Candidates: 13 crystals of space group P3m1. Target: a Debye temperature of 186.74 K, within 20.00 K. Method PET-OMAD-S, code UPET, one candidate per run.

The following table gives the known mean atomic mass of every candidate.

| candidate | mean atomic mass (u) |
|---|---|
| Zn2BeS3 | 39.33 |
| Zn4TeSe2S | 72.39 |
| ScAl2GaN4 | 28.08 |
| Al2GaSbAs2 | 65.88 |
| MgCdSe2 | 73.66 |
| Zn3Cd3TeS5 | 68.44 |
| Cd2Hg2SeS3 | 100.14 |
| Al5GaPN5 | 25.47 |
| Si5Ge | 35.51 |
| Mg2Zn3Hg3S8 | 68.94 |
| TiNb2Mo3N6 | 50.46 |
| TiMoCN | 42.46 |
| TiNbCN | 41.70 |

The choice follows a trend seen in earlier results for crystals of space group P3m1: where the mean atomic mass is higher, the Debye temperature is mostly lower.

The first candidate is TiMoCN, with a calculated Debye temperature of 722.35 K. The value is above the target, so Cd2Hg2SeS3 comes next. Its mean atomic mass, 100.14 u, is higher, and its result is 171.28 K. This crystal meets the criterion, so no further candidates are checked.